You wanted to know what strain along [110] under uniaxial stress brings the transverse strain of InCuSe2 (I-42d) to −0.23 %, give or take 0.05 %. I ran PET-MAD-S 1.6 calculations in UPET 0.3.1 to find out. Bear in mind that the only settings available for runs are -1.6, -0.8, +0.8 and +1.6 %.

Starting at −1.6 %, I obtained 0.55 %. So far the value had come out too high. As a crystal that is stretched in one direction usually shrinks across it, the sensible next step was +0.8 %, and that run gave −0.26 %. That falls within the tolerance, so no further runs were needed. Interpolating between the runs, exactly −0.23 % would be reached at about +0.711 %.